Using GPAW with PBE, I determine at which share of Si replaced by Sn the lattice parameter a of SiGe (wurtzite) is 4.09 Å, to within 0.02 Å. The set of settings I can compute is fixed to 0, 33.3, 66.7, 83.3 and 100 %, and no other setting can be checked.

I start at 100 %. The result is 4.38 Å. Because the starting setting was already at the edge of the range and its result was too high, the search can only move in one direction. I take 83.3 % and obtain 4.30 Å. I estimate the target at about 39 % with a straight line through the previous two runs. Running at 33.3 %, the nearest setting, I obtain 4.08 Å. With this the target is met, and I close the search after three runs.